Among 9 crystals of space group P1, we calculate the formation energy of one candidate at a time with PBE in Quantum ESPRESSO, looking for one within 0.09 eV/atom of −2.28 eV/atom. What we already know is the mean atomic mass of each crystal:

```
candidate     mean atomic mass (u)
Mg2WMoH4O10                  27.36
In4As2PN                     81.76
Na4MgZnSi2O8                 22.86
ZrTiSi2O8                    26.94
Mg4Si2GeSnN8                 28.55
Al3InB2N6                    25.12
Ge2BiSbTe5                  123.78
In5AsP3N                     75.60
NaLi7B4O10                   12.49
```

Past results for crystals of space group P1 point the way, since a higher mean atomic mass in these crystals has mostly come with a higher formation energy.

The search begins with Mg4Si2GeSnN8, giving −0.80 eV/atom.

That is too high, so the next pick has a lower mean atomic mass: NaLi7B4O10, at 12.49 u. It gives −2.25 eV/atom.

That does it. NaLi7B4O10 comes out at −2.25 eV/atom, meeting the target of −2.28 eV/atom after two runs.